# Crystals that contain scandium: screening by effective hole mass

Target: an effective hole mass of 0.93 mₑ (within 0.01 mₑ) among 8 crystals that contain scandium. Candidates are calculated one at a time with PBEsol using VASP.

For each candidate, the band gap is known from earlier calculations:

```
candidate          band gap (eV)
KMgScH6 (P-6m2)              0.8
YSc2Al2N5 (I4mm)             0.4
Sc5InN6 (P2/m)               0.4
Y2Sc3In2N7 (R3m)             0.8
YScAlN3 (Cm)                 0.4
Sc2ZnO4 (spinel)             3.0
Sc2AlGa2N5 (C2/m)            1.2
YSc2Ga3N6 (Pm)               1.1
```

The candidates are crystals that contain scandium. Earlier results for crystals that contain scandium indicate that a larger band gap mostly comes with a larger effective hole mass, and this guides which candidate is tried.

A first calculation for YSc2Ga3N6 yields 0.59 mₑ.

Below target, so a larger band gap is needed. Sc2ZnO4, at 3.0 eV, gives 0.92 mₑ.

This crystal is the one that was looked for. No further candidates are checked.